# Which share of Se replaced by S brings the formation energy of MgZn2CdSe4 (Cm) to a set value

We look for the share of Se replaced by S that brings the formation energy of MgZn2CdSe4 (Cm) to -0.76 eV/atom, allowing a deviation of 0.01 eV/atom. The runs are PBEsol calculations carried out in VASP 6.6.1. Here the available settings are 0, 25, 50, 75 and 100 %, and results exist for no others.

The search opens with a run at 100 %, which gives -0.90 eV/atom. We started at one end of the available settings, and the value there is too low. Only the settings on the opposite side can help, so the next run uses 75 % and yields -0.86 eV/atom. The last step went the right way but not far enough, so the next run is at 50 %, further on. It gives -0.83 eV/atom. This moved towards the target but fell short, so we go further, to 0 %, and obtain -0.76 eV/atom. With this result inside the tolerance, the search is finished.